We sought, among 12 crystals that contain zinc, a crystal with a bulk modulus of 62.18 GPa, within 2.00 GPa. The bulk modulus was calculated for one candidate at a time with PET-OMat-S in UPET.

Each candidate's mean nearest-neighbour distance is already known from earlier calculations, and the values are tabulated as follows.

| candidate | structure | mean nearest-neighbour distance (Å) |
|---|---|---|
| MgZn3Se4 | Cm | 2.4953 |
| Mg3Zn2BeCd2S8 | Cmm2 | 2.3544 |
| MgZnSe2 | Pmc2_1 | 2.5124 |
| Mg2ZnCdS4 | Pm | 2.4256 |
| Zn4SiGe2SnN8 | P1 | 1.8958 |
| Zn2Cd6Se5S3 | Cm | 2.5400 |
| HfZn2Al | P4/mmm | 2.8494 |
| Zn3HgTe3Se | R3m | 2.6608 |
| Zn2TeSe | P3m1 | 2.5391 |
| ZnCuSeS | P3m1 | 2.3263 |
| Cs3K3ZnSe4 | P6_3mc | 3.0342 |
| Zn3CdTeSe2S | Cmm2 | 2.4814 |

Among crystals that contain zinc, a larger mean nearest-neighbour distance has in earlier results mostly gone with a lower bulk modulus. The selection of candidates was guided accordingly.

1. The first candidate is Zn3HgTe3Se, for which the bulk modulus comes out at 41.05 GPa.
2. Since the result is too low, a candidate with a smaller mean nearest-neighbour distance was selected, namely MgZn3Se4 (2.4953 Å), which gives 52.59 GPa.
3. A linear estimate from the two most recent results places the target near a mean nearest-neighbour distance of 2.3578 Å. The nearest remaining candidate is Mg3Zn2BeCd2S8, with 2.3544 Å, which yields 61.06 GPa.

Its value matches the target of 62.18 GPa within the tolerance, so this is the crystal being looked for.